**Which biaxial strain in the (100) plane gives BaSrO4 (Cmmm) the volume per atom we want**

The question here is at which biaxial strain in the (100) plane the volume per atom of BaSrO4 (Cmmm) reaches 15.027 Å³, within 0.020 Å³. We answer it with r2SCAN+D4 calculations in the unnamed plane-wave code. The available settings are -1, -0.5, 0, +0.5 and +1 %, and no others can be run.

Our first run is at 0 %, with a result of 15.244 Å³. Given that stretching a crystal usually gives it more volume, and with the last value too high, the search moves on to −0.5 %. That run gives 15.134 Å³.

A linear estimate from the last two runs gives about −0.99 %. The nearest setting we can use is −1 %, and it gives 15.023 Å³. With that, the result is inside the tolerance and no further runs are needed.